**Screening of crystals of three elements by effective electron mass**

Among 12 crystals of three elements, the one with an effective electron mass of 0.452 mₑ, within 0.020 mₑ, was sought. The effective electron mass was calculated for one candidate at a time with PBEsol in PySCF 2.15.1. The geometries were taken from an earlier relaxation with r2SCAN.

The following table gives the band gap of the candidates, taken from earlier calculations.

<table>
<tr><th>candidate</th><th>band gap (eV)</th></tr>
<tr><td>KCdF3 (cubic perovskite)</td><td>2.9</td></tr>
<tr><td>TaIrSn (half-Heusler)</td><td>0.9</td></tr>
<tr><td>Cs2SnCl6 (Fm-3m)</td><td>2.6</td></tr>
<tr><td>CsGeBr3 (cubic perovskite)</td><td>0.4</td></tr>
<tr><td>CsGeI3 (cubic perovskite)</td><td>0.4</td></tr>
<tr><td>TiZnN2 (P3m1)</td><td>1.0</td></tr>
<tr><td>Cd5Se4S (R3m)</td><td>0.4</td></tr>
<tr><td>B3P2N (P3m1)</td><td>0.8</td></tr>
<tr><td>K2CuSb (Cmcm)</td><td>1.0</td></tr>
<tr><td>CsGeCl3 (cubic perovskite)</td><td>0.7</td></tr>
<tr><td>K2SnCl6 (Fm-3m)</td><td>2.3</td></tr>
<tr><td>GaB3N4 (P-43m)</td><td>3.6</td></tr>
</table>

Earlier results for crystals of three elements show that those with a larger band gap mostly have a larger effective electron mass. This relation was used to guide the choice of candidates.

A value of 0.504 mₑ was obtained for the first candidate, GaB3N4. As the value exceeded the target, KCdF3, whose band gap is smaller at 2.9 eV, was calculated next and gave 0.441 mₑ. Since the result corresponds to the target of 0.452 mₑ, this crystal was taken as the one sought.